Which of 13 crystals that contain phosphorus has a transverse speed of sound of 2.407 km/s, within 0.100 km/s? The transverse speed of sound is calculated for one candidate at a time, with PET-MAD-S 1.6 in UPET. The following table lists the candidates together with their mean nearest-neighbour distance, taken from earlier calculations.

```
candidate       structure  mean nearest-neighbour distance (Å)
GaIn2AsP2              Cm                                2.450
ZnBeGe2As2P2           C2                                2.278
In4As3P              Pmm2                                2.601
BP            zinc blende                                1.966
Nb2BP            P6_3/mmc                                2.356
AlGa2As2P            P3m1                                2.413
BeGeAsP        I2_12_12_1                                2.246
Li4PH              I4_1/a                                2.006
In8AsP7                Cm                                2.560
B4SbAsP2               Cm                                2.006
In4As3P             P-43m                                2.599
In5As2P3               C2                                2.574
Mo2SiP              P-6m2                                2.457
```

In the earlier results for crystals that contain phosphorus, the transverse speed of sound was mostly lower for crystals whose mean nearest-neighbour distance is larger. This trend guided the order in which candidates were examined.

The search begins with B4SbAsP2, which gives 5.130 km/s. The last value lies above the target. Moving to a larger mean nearest-neighbour distance, GaIn2AsP2 (2.450 Å) is calculated, and 2.660 km/s is obtained. The straight line through the two latest results indicates a mean nearest-neighbour distance of about 2.495 Å. Among those left, Mo2SiP, at 2.457 Å, is nearest. It yields 4.748 km/s. For Mo2SiP, the value moves away from the target, which shows that the mean nearest-neighbour distance is not the only factor. The search is continued nonetheless. A crystal with a larger mean nearest-neighbour distance is required, as the last value is too high. In4As3P (Pmm2), whose mean nearest-neighbour distance is 2.601 Å, yields 2.172 km/s. A straight line through the last two results puts the target at a mean nearest-neighbour distance of about 2.588 Å. Of the remaining candidates, In4As3P (P-43m) comes closest with 2.599 Å, and it gives 2.171 km/s. Contrary to the rule of thumb, In4As3P (P-43m) lies further from the target. The mean nearest-neighbour distance alone therefore does not decide the result, and the search goes on. With the result too low, In8AsP7 is taken next, as its mean nearest-neighbour distance of 2.560 Å is smaller. It gives 2.453 km/s. The target 2.407 km/s is thereby met, so this crystal was taken as the one looked for.